This search looks for the biaxial strain in the (001) plane that brings the mean nearest-neighbour distance of W3MoO12 (P4mm) to 1.842 Å, with a tolerance of 0.002 Å, using PBEsol calculations run in VASP 6.6.1. The available settings for this search are -1.5, -0.75, 0, +0.75 and +1.5 %, so the answer has to be taken from these alone.

The first run, at 0 %, gives 1.826 Å. With the value too low, the choice of the next setting follows from the fact that stretching a crystal usually moves its atoms apart. Accordingly, +0.75 % is tried next, and it yields 1.834 Å. Drawing a straight line through the two most recent points gives roughly +1.50 % for the target. The closest setting we can use is +1.5 %, and it yields 1.843 Å. This is within the tolerance of the target, so the search ends here.

The table below lists all runs described above, in the order in which they were made.

```
strain (%)  mean nearest-neighbour distance (Å)
0                                         1.826
0.75                                      1.834
1.5                                       1.843
```